Locating a prescribed ionisation energy within a set of films with (11-20) faces

We seek a crystal with an ionisation energy of 4.868 eV, within 0.060 eV, among 10 films with (11-20) faces. Each candidate is calculated in turn with vdW-DF-C09, using SIESTA. The atomic positions and cell shapes had been optimised with PBE in advance. Earlier calculations give the band gap of each candidate. The values are listed below.

```
candidate          crystal structure    film  band gap (eV)
AlInSbAs(11-20)                 P3m1  15.3 Å           0.56
AlWN2(11-20)                    P3m1   6.0 Å           0.34
GeSnTeSe(11-20)                  R3m  19.1 Å           0.56
MgZnCdO3(11-20)                 P3m1  10.1 Å           1.13
Li4CuAgSb2(11-20)                R3m   9.2 Å           0.35
ScGaN2(11-20)                   P3m1   6.8 Å           1.98
CrAuO2(11-20)                   R-3m   6.1 Å           0.21
TiSiC2(11-20)                   P3m1   8.0 Å           0.66
Al2Ga3As5(11-20)                 R3m   8.1 Å           1.15
Al2AsP(11-20)                   P3m1   7.9 Å           1.82
```

The choice among candidates rests on a trend seen earlier for films with (11-20) faces. There, a higher ionisation energy mostly accompanies a larger band gap.

1. The first candidate is CrAuO2(11-20). Its ionisation energy comes out as 4.432 eV.
2. This result is too low. A crystal with a larger band gap is taken next. This is AlInSbAs(11-20), with a band gap of 0.56 eV, and it gives 4.829 eV.

This is the crystal that was looked for. No further candidate needs to be examined.